## Setting the pressure to reach a target density in Zn2InCuSe4 (I-42m)

Using PBE in the unnamed code, we searched for the pressure at which Zn2InCuSe4 (I-42m) has a density of 5.458 g/cm³, within 0.009 g/cm³. Only 0, 0.5, 1, 1.5 and 2 GPa are available as settings for the runs.

A first calculation at 0 GPa yields 5.301 g/cm³. The current result is too low. Because pressure raises the density, the search moved to 1 GPa, which gave 5.395 g/cm³.

The linear estimate is 1.67 GPa. The nearest setting we can use is 1.5 GPa. It gives 5.439 g/cm³. The target was not yet reached, so we went on to 2 GPa. It gives 5.483 g/cm³. The target of 5.458 g/cm³ lies between the results for 1.5 GPa and 2 GPa. These settings are neighbours. Neither result is within the tolerance, so the search ends without a match. The closest result, 5.439 g/cm³, came from 1.5 GPa. Interpolating linearly between the two gives about 1.72 GPa.